Using r2SCAN in the unnamed plane-wave code, I compute the electronic permittivity of one candidate after another among 15 crystals of four elements until one is at 6.52 to within 0.10. Earlier calculations give the following minimum direct gaps for the candidates:

```
candidate	minimum direct gap (eV)
GaAgSiSe4 (I-4)	2.3
BaNa2SiSe4 (I-42m)	2.7
Hf2SiGeO8 (I-4m2)	5.7
LuYIn2O6 (Imm2)	2.8
La2CdSiO6 (R-3)	4.8
Ba2TaBiO6 (R-3)	2.9
NaMg2AlTe4 (I-42m)	2.9
MgHfAl2O6 (R3)	5.9
Cs4TiGeCl12 (R-3m)	2.6
MgTaNbO6 (P-42_1m)	2.9
Ba2YSbO6 (Fm-3m)	4.8
LiTaCu2S4 (P-42m)	2.4
Ba3CaNb2O9 (P-3m1)	3.4
AlGa2AsP2 (C222_1)	1.8
MgSnB2O6 (R-3)	4.8
```

From what I have seen before for crystals of four elements, the electronic permittivity tends to fall as the minimum direct gap rises. I pick candidates on that basis.

Candidate 1 is NaMg2AlTe4. Result: 5.01. That is too low, so next is a crystal with a smaller minimum direct gap: AlGa2AsP2, at 1.8 eV. It gives 9.13. Above target. Next candidate: LuYIn2O6, minimum direct gap 2.8 eV, which is larger. It gives 4.19. The linear estimate from the last two results is a minimum direct gap of about 2.3 eV. The closest remaining candidate is GaAgSiSe4, at 2.3 eV, which gives 6.54. Close enough to 6.52. This is the one.